### Search of crystals that contain nitrogen by elastic constant C11

We look for a crystal with an elastic constant C11 of 338.6 GPa, allowing 10.0 GPa. There are 12 candidates, all crystals that contain nitrogen. The calculations use PET-OMAD-S in UPET 0.3.1, one candidate at a time.

The table below gives the volume per atom for each candidate. The values come from earlier calculations.

| candidate | structure | volume per atom (Å³) |
|---|---|---|
| Li2PbSbN | P4/mmm | 17.807 |
| Ti3MoN4 | P-6m2 | 9.484 |
| Hf2Ti2VN5 | R-3m | 9.956 |
| Zr5HfCN5 | P3m1 | 11.867 |
| ZrHf2C2N | P3m1 | 12.112 |
| Y2Sc2AlN5 | R3m | 11.800 |
| Nb4CN4 | I4/m | 11.269 |
| HfNb4N5 | I4/m | 10.759 |
| Sc2CuSiN4 | P-6m2 | 11.407 |
| Ta3MoN4 | P-6m2 | 10.451 |
| Y2Sc2GaN5 | I4/mmm | 12.292 |
| NbVCN | P3m1 | 9.842 |

The rule for crystals that contain nitrogen is simple. A larger volume per atom mostly comes with a lower elastic constant C11. So volume per atom guides the search.

We begin with Li2PbSbN and get 73.0 GPa. Too low. Next is Y2Sc2GaN5, whose volume per atom is smaller (12.292 Å³). The result is 335.8 GPa. This crystal fits. The search stops here.